Our question is which of 12 crystals that contain mercury has an effective hole mass of 0.132 mₑ, allowing a tolerance of 0.010 mₑ. We calculate the effective hole mass with PBE in GPAW 26.7.0, one candidate after another. It is important to know that the atomic positions and cell shapes came from an earlier relaxation with r2SCAN.

Earlier calculations have already provided the minimum direct gap for every candidate, as shown in the table below.

| candidate | minimum direct gap (eV) |
|---|---|
| ZnBe5Cd3Hg3S12 (P31m) | 0.811 |
| Zn4HgTe5 (I-4) | 0.821 |
| Ga2HgS4 (Ama2) | 0.662 |
| Mg4HgTe5 (I-4) | 1.601 |
| Al2Hg3S6 (R3) | 1.143 |
| Zn2Cd3HgSe6 (Cm) | 0.367 |
| Cd4HgTe5 (I-4) | 0.395 |
| Be4HgTe5 (I-4) | 2.271 |
| MgCd2HgS4 (P3m1) | 0.802 |
| Zn2Cd3HgS6 (Cm) | 0.937 |
| Zn2CdHgS4 (Cm) | 0.858 |
| Zn2Cd3HgTe6 (Cm) | 0.427 |

We can let earlier results guide the search. Among crystals that contain mercury, those with a larger minimum direct gap have mostly also shown a larger effective hole mass. We begin with Be4HgTe5, whose effective hole mass comes out as 0.272 mₑ. To bring the value down toward the target, we pick a crystal with a smaller minimum direct gap, namely Mg4HgTe5 with 1.601 eV. It yields 0.360 mₑ. Contrary to the rule, Mg4HgTe5 takes us further from the target. Clearly the minimum direct gap alone does not decide the outcome, so we carry on. Since the result is too high, the next candidate should have a smaller minimum direct gap. ZnBe5Cd3Hg3S12, at 0.811 eV, gives 0.402 mₑ. The result for ZnBe5Cd3Hg3S12 has moved away from the target, against our rule of thumb, which shows that the minimum direct gap is not all that matters. We continue the search from here. Since the result is too high, the next candidate should have a smaller minimum direct gap. Zn2Cd3HgSe6, at 0.367 eV, gives 0.133 mₑ. Since this result falls within the tolerance, we have found the crystal that matches 0.132 mₑ, after four runs.